This search goes through 8 crystals that contain strontium looking for a formation energy of -3.057 eV/atom, within 0.090 eV/atom. We run rSCAN in GPAW on one candidate at a time. For guidance we have the mean atomic mass of all candidates, as follows:

```
candidate   structure  mean atomic mass (u)
SrAl2B2Se7        R32                 59.67
SrAg2S2         P-3m1                 73.50
SrPdAs       P6_3/mmc                 89.65
SrTiAl2O6         R32                 28.54
SrAl2B2S7         R32                 32.30
SrAl2B2O7         R32                 22.93
SrAg2Te2        P-3m1                111.71
SrRhAs       P6_3/mmc                 88.48
```

Previous calculations on crystals that contain strontium show a pattern: where the mean atomic mass is higher, the formation energy is mostly higher as well. This steers our choice. First up is SrAg2S2, with a formation energy of -1.057 eV/atom. The result is above the target, so the next pick has a lower mean atomic mass. That is SrAl2B2O7, with 22.93 u, and it gives -3.065 eV/atom. So this is the crystal we were looking for, and the search ends after two runs.